Setting the density of Ba2GeO4 (I4/mmm) by means of the strain along [001] under uniaxial stress

To find the strain along [001] under uniaxial stress that gives Ba2GeO4 (I4/mmm) a density of 6.573 g/cm³ within 0.005 g/cm³, I ran a series of HSE06 calculations with the unnamed code. Only a fixed set of settings could be run, namely -1, 0, +1 and +2 %.

The starting point was 0 %, where the value came out as 6.609 g/cm³.
The last result was too high, and because stretching a crystal usually lowers its density, the following run used +1 %. It returned 6.575 g/cm³.
This is within the tolerance, so the search ended there after two runs.